## Matching a required band gap within crystals of four elements

The band gap of 11 crystals of four elements is calculated one candidate at a time, with HSE06 in VASP 6.6.1, until one reaches 2.1 eV within 0.2 eV. Structures were relaxed beforehand with PBE.

Each candidate is listed with its known mean atomic mass:

| candidate | structure | mean atomic mass (u) |
|---|---|---|
| MgZn2CdTe4 | Pm | 97.23 |
| ZrSiGeO6 | P2 | 31.99 |
| Sc8AlInN10 | R-3m | 32.08 |
| ZrHfPb2O6 | Cm | 78.01 |
| SrMgTeSe | R3m | 79.62 |
| Li2ZrTeO6 | R3 | 32.87 |
| Sc2AlInO6 | Cm | 32.77 |
| Sc2TaNbO8 | Pmmm | 40.98 |
| TiSiCO6 | P2 | 20.44 |
| MgHgTeSe | Pmm2 | 107.87 |
| Al2Ga2InAs5 | Cm | 68.28 |

Within crystals of four elements, earlier results show mean atomic mass and band gap mostly moving in opposite directions, a higher mean atomic mass with a smaller band gap. This guides the search. The search starts with SrMgTeSe, which gives 2.6 eV. The value lies above the target, so MgZn2CdTe4 is chosen for its higher mean atomic mass, 97.23 u. It yields 2.0 eV. That is close enough to the target, and this crystal is the one looked for.